For PdPtSi2 (Pmn2_1), we vary the strain along [100] under uniaxial stress and calculate the mean nearest-neighbour distance with PET-MAD-S 1.6 in UPET until it meets 2.435 Å, within 0.001 Å. Our setup supports runs at -3, -2, -1 and 0 % only.

The search begins at 0 %, with a result of 2.430 Å.

The opening run at the extreme setting falls short of the target. This leaves settings on one side only, and -2 % comes next, with a result of 2.435 Å. The target of 2.435 Å is met within the tolerance, so no further run is needed.